Screening crystals that contain silver for a given maximum zone-centre phonon frequency without LO shift

Calculations with PET-OMAD-S in UPET search 14 crystals that contain silver for a maximum zone-centre phonon frequency without LO shift of 321 cm⁻¹, within 10 cm⁻¹. One candidate is calculated at a time. The mean atomic mass is already available for each candidate. It is shown in the table.

| candidate | mean atomic mass (u) |
|---|---|
| LaAgW2O8 (C2/m) | 61.87 |
| Cd2AgSn (F-43m) | 112.85 |
| NaAg2SbTe4 (I-42m) | 108.86 |
| AgPd2Sn (F-43m) | 109.86 |
| Al2CuAg (Heusler) | 56.34 |
| In2AgSn2 (I4/mmm) | 114.99 |
| ZnAg2GeTe4 (I-4) | 108.02 |
| CdAg2GeTe4 (I-42m) | 113.90 |
| InAg5SnSb (Pmm2) | 111.83 |
| CaAgAs (P-62m) | 74.29 |
| Ag3PdSn4 (P2/m) | 113.11 |
| LiIn2AgS4 (I-4) | 59.09 |
| YAgSb2 (P4/nmm) | 110.07 |
| Li2AgAuSn2 (P-6m2) | 92.69 |

Earlier results for crystals that contain silver suggest a rule. A higher mean atomic mass mostly comes with a lower maximum zone-centre phonon frequency without LO shift. Candidates were chosen with this in mind.

First, ZnAg2GeTe4 is tried. It gives a maximum zone-centre phonon frequency without LO shift of 211 cm⁻¹.

This falls short of the target. Li2AgAuSn2 is chosen next, since its mean atomic mass of 92.69 u is lower. The result is 323 cm⁻¹.

This crystal is therefore the one sought.